Matching a required surface energy within films that contain molybdenum

Sought: one of 8 films that contain molybdenum with a surface energy of 1.9 J/m², within 0.1 J/m². Candidates are calculated one at a time with PET-OMat-S in UPET.

For each candidate, the mean nearest-neighbour distance from earlier calculations is:

| candidate | crystal structure | film | mean nearest-neighbour distance (Å) |
|---|---|---|---|
| CrMo3N4(11-20) | P-6m2 | 5.6 Å | 2.02 |
| W5Mo2(110) | C2/m | 8.6 Å | 2.63 |
| WMo2Si6(001) | C222 | 6.6 Å | 2.54 |
| Nb2Mo3(110) | C2/m | 12.7 Å | 2.69 |
| Mo2N(10-11) | R-3m | 7.3 Å | 2.08 |
| RhMo(11-20) | WC type | 8.2 Å | 2.62 |
| WMo2(110) | I4/mmm | 4.4 Å | 2.56 |
| TiCo2MoSi2(010) | Pmc2_1 | 6.9 Å | 2.36 |

Among films that contain molybdenum, those with a larger mean nearest-neighbour distance have mostly had a higher surface energy in earlier results, and the search uses this. The first candidate is WMo2(110), with a surface energy of 2.8 J/m². The value lies above the target, so Mo2N(10-11) is chosen for its smaller mean nearest-neighbour distance, 2.08 Å. It yields 2.1 J/m². This is too high, so the next candidate has a smaller mean nearest-neighbour distance: CrMo3N4(11-20), with 2.02 Å. It gives 1.9 J/m². That is close enough to the target, and this crystal is the one looked for.